### Target volume per atom of CuPd (CsCl type): determination of the pressure

At which pressure does the volume per atom of CuPd (CsCl type) reach 12.78 Å³, within 0.03 Å³? Calculations with PBEsol in Quantum ESPRESSO 7.5 answer this. Settings other than 0, 3, 6 and 12 GPa are not available.

A first run at 0 GPa yields 12.98 Å³. Because pressure lowers the volume per atom, a value that is too high calls for a move to 3 GPa. That setting gives 12.79 Å³. With 12.79 Å³ at 3 GPa, the target is reached after two runs.